We search 10 films that contain selenium for an ionisation energy of 5.065 eV, within 0.030 eV, calculating one candidate at a time with PBEsol in VASP. Before these calculations, we relax the crystal structures with a different method, PBE. We know the band gap of every candidate from earlier calculations. The table shows them.

```
candidate        crystal structure                    film  band gap (eV)
LuYSe2F2(11-20)               R-3m                   8.1 Å           2.21
InCuSe2(110)                 I-42d                   8.3 Å           0.59
ZnCdTeSe(11-20)                R3m                   8.8 Å           1.41
BaSeS(010)                      Cc                   9.9 Å           1.20
CdHgTeSe(11-20)                  –  9 Å, Te at the surface           1.13
PtTeSe(11-20)                 P3m1                   3.9 Å           0.51
Zn2CdSe2S(010)                  Cm                   8.1 Å           1.70
Pb6SeS5(110)                  P2/m                  11.1 Å           0.81
Pb3TeSe2(100)                 Immm                  12.8 Å           0.97
Ge3TeSeS(010)                   Cm                   4.0 Å           0.90
```

If we look at earlier results for films that contain selenium, a larger band gap mostly comes with a higher ionisation energy. We choose the next candidate with that in mind. We try ZnCdTeSe(11-20) first and find 5.520 eV. Too high. We move to a smaller band gap and take Ge3TeSeS(010), whose band gap is 0.90 eV. It gives 5.059 eV. That is the one we want, so we stop the search after two runs.